The question is which biaxial strain in the (001) plane brings the band gap of HfO2 (P4_2/nmc) to 4.55 eV, within 0.02 eV. It is answered with PBE in VASP. The data set covers -0.75, 0, +0.75 and +1.5 % and no other settings.

At 0 %, the first run gives 4.68 eV.

This is above the target, and the direction is not yet known. The next run is at +1.5 % and gives 4.39 eV.

A linear estimate places the target at about +0.67 %. So the next run is at +0.75 %, which gives 4.54 eV.

The target is met within the tolerance. The search ends after three runs.